Calculations with PET-OMAD-S in UPET are used to determine the biaxial strain in the (0001) plane at which the density of Li6BiP (P-6m2) comes to 3.452 g/cm³, within a tolerance of 0.010 g/cm³. Runs can be made at -1.5, -0.75, 0, +0.75 and +1.5 %, but not at values in between or beyond these.

Starting at 0 %, we obtain 3.357 g/cm³.
The result up to this point is too low. It is known that stretching a crystal usually lowers its density, so the setting has to be shifted accordingly, and with -1.5 % the calculation gives 3.455 g/cm³.
The run at -1.5 % gives 3.455 g/cm³, which meets the target of 3.452 g/cm³. In total, two runs were needed.
The runs, interpolated, put the setting for exactly 3.452 g/cm³ at approximately -1.454 %.